The goal is a band gap of 1.317 eV, within 0.090 eV, among 11 crystals that contain zinc. We calculate candidates one by one with PW91 in ABINIT. We take the structures from an earlier relaxation with PBEsol. We start from the mean atomic mass, already known for all candidates:

| candidate | structure | mean atomic mass (u) |
|---|---|---|
| ZnS | zinc blende | 48.72 |
| Mg2ZnCdTe4 | P3m1 | 92.10 |
| ZnS | R3m | 48.72 |
| ZnIn4CdO8 | F-43m | 54.65 |
| MgZn2Ag | Heusler | 65.73 |
| ZnCdTe2 | R3m | 108.25 |
| ZnGa4CdO8 | F-43m | 41.76 |
| MgZn2CdSe4 | Cm | 72.92 |
| ZnSnTe2 | P-4m2 | 109.82 |
| ZnS | P6_3mc | 48.72 |
| ZnSe | zinc blende | 72.18 |

For crystals that contain zinc, earlier results link a higher mean atomic mass to a smaller band gap in most cases, and we pick candidates accordingly.

1. For ZnCdTe2, the first candidate, we get 0.772 eV.
2. The value falls short, and Mg2ZnCdTe4 (mean atomic mass 92.10 u, which is lower) comes next, giving 1.184 eV.
3. Too low, so we pick MgZn2CdSe4, with a lower mean atomic mass of 72.92 u, and get 1.268 eV.

So this crystal is the one we look for, found after three runs.